### Finding the share of Ga replaced by In that gives AlGa5Se6 (single layer) its desired mean nearest-neighbour distance

Calculations with PBE, performed in GPAW, are used to locate the share of Ga replaced by In at which AlGa5Se6 (single layer) has a mean nearest-neighbour distance of 2.5645 Å, within 0.0100 Å. Within this study, a crystal can be computed at 0, 20, 60, 80 and 100 % only.

A first calculation at 60 % yields 2.5200 Å.

The result is too low. To learn which way the value moves, a second calculation is made at 80 %, which returns 2.5369 Å.

Direction correct, distance too short: the next run goes on to 100 % and gives 2.5980 Å.

Between the neighbouring settings 80 % and 100 %, the results straddle 2.5645 Å, and neither is close enough to count as a success. Of the two, 80 % comes nearer, giving 2.5369 Å. A linear estimate places the target at roughly 89 %.